The task is to find the share of S replaced by Br that brings the lattice parameter a of Li2NbAgS4 (P-42m) to 6.1665 Å, within 0.0100 Å. Each run is a PET-OMat-S calculation in UPET. Runs are available only at 0, 6.25, 12.5 and 25 %.

The starting point is 12.5 %. There the value is 6.2052 Å.

We are above the target. To learn the direction, a second run is needed. At 6.25 % it gives 6.1649 Å.

The target was 6.1665 Å. This result lies within the tolerance, so we stop after two runs.